Locating the biaxial strain in the (001) plane that gives ZrSO (P4/nmm) a chosen minimum direct gap

Calculations with PBE, run in the unnamed plane-wave code, are used to find the biaxial strain in the (001) plane at which ZrSO (P4/nmm) has a minimum direct gap of 0.786 eV to within 0.010 eV. Runs can be performed only at -1, 0, +1 and +2 %.

The first run, at +1 %, gives 0.867 eV. As the value is too high and the direction is not yet known, the next run is at +2 %. It yields 0.942 eV. A linear estimate from the last two runs puts the target near -0.1 %. The closest setting available, 0 %, gives 0.791 eV. That is close enough to 0.786 eV, and the search finishes here.

Each run mentioned above appears in the following table, earliest first.

```
strain (%)  minimum direct gap (eV)
1                             0.867
2                             0.942
0                             0.791
```